# LiZrPt2 (Heusler): control of the volume per atom by variation of the pressure

Runs at different values of the pressure were performed with PW91 in SIESTA in order to bring the volume per atom of LiZrPt2 (Heusler) to 15.99 Å³, within 0.03 Å³. Runs can be carried out at 0, 2, 4 and 6 GPa and at no other settings.

At 0 GPa, a value of 16.60 Å³ is obtained. The last value was found to be too high. This points to the side of 2 GPa, because pressure lowers the volume per atom, and a value of 16.40 Å³ was obtained with that setting. A linear estimate from the last two runs places the target at about 6.1 GPa. The calculation is therefore performed at 6 GPa, the closest available setting, and yields 15.99 Å³. This result meets the target within the tolerance. The search was accordingly concluded, three runs having been made in all.